This section determines, by LDA calculations in the unnamed code, the pressure that brings the shortest interatomic distance of Cu (fcc) to 2.497 Å with a tolerance of 0.002 Å. It should be borne in mind that the workflow permits runs at -2, -1, 0, 0.9, 2.1, 4.5, 9, 15, 22.5 and 30 GPa alone.

A first calculation at 0 GPa returns 2.488 Å.

It is known that pressure usually brings the atoms closer together. With the present value too low, the search therefore moves to -2 GPa, which returns 2.497 Å.

This is within tolerance of the target, so the search ends here.